Target minimum direct gap within crystals of three elements

The target is a minimum direct gap of 1.109 eV, within 0.100 eV. The candidates are 11 crystals of three elements. One candidate at a time is calculated with vdW-DF-cx in VASP. The structures used here come from an earlier relaxation with PBE. The candidates and their known mean atomic masses are listed below.

```
candidate  structure  mean atomic mass (u)
Al5As2P3        Imm2                    38
PtSiS          P2_13                    85
HfSiC2        P6_3mc                    58
MgZnO2            Cm                    30
KHgBr3          R-3c                    96
MgTiO3           R-3                    24
Zn4BeTe5       I-4m2                    91
MgGeO2          C2/m                    32
ScAgSe2     I4_1/amd                    78
YNbO4           P2/c                    41
Zr3HfO8         Amm2                    48
```

Among crystals of three elements, a higher mean atomic mass mostly goes with a smaller minimum direct gap. This rule comes from earlier results. It is used to pick the next candidate.

For KHgBr3, the first candidate, the minimum direct gap is 0.189 eV. A result that is too low calls for a lower mean atomic mass. The candidate ScAgSe2 has 78 u. It yields 1.067 eV. This is the crystal sought. The search stops after two runs.